## Strain normal to the plane of Cd3HgSe2S2 (Pmm2) as a function of biaxial strain in the (100) plane

This search looks for the biaxial strain in the (100) plane at which the strain normal to the plane of Cd3HgSe2S2 (Pmm2) comes to 1.646 %, to within 0.200 %. PBEsol calculations, run in GPAW. We can compute at -1.5, -0.75, +0.75 and +1.5 %, and at no setting in between.

First run at +0.75 % gives -0.761 %. Current result: too low. Because a crystal that is stretched in a plane usually gets thinner across it, -0.75 % is the setting to try next. The run gives 0.779 %. A straight line through the last two runs reaches the target near -1.59 %. Nearest available setting -1.5 % gives 1.579 %. This is within tolerance of the target, so the search ends.